Which isotropic strain gives the wanted pressure for CsPbCl3 (cubic perovskite)

This search looks for the isotropic strain that gives CsPbCl3 (cubic perovskite) a pressure of 0.5 GPa. The tolerance is 0.1 GPa. Each run uses PBEsol in the unnamed plane-wave code. Settings are fixed in advance. They are -2.4, -1.8, -1.2 and -0.6 %, and runs are possible at these only.

The first run is at -1.2 %. It gives 1.0 GPa.

The value so far is too high. It is known that compressing the lattice raises the pressure. The next setting is therefore -0.6 %. It gives 0.5 GPa. That is close enough to 0.5 GPa. No further runs are needed.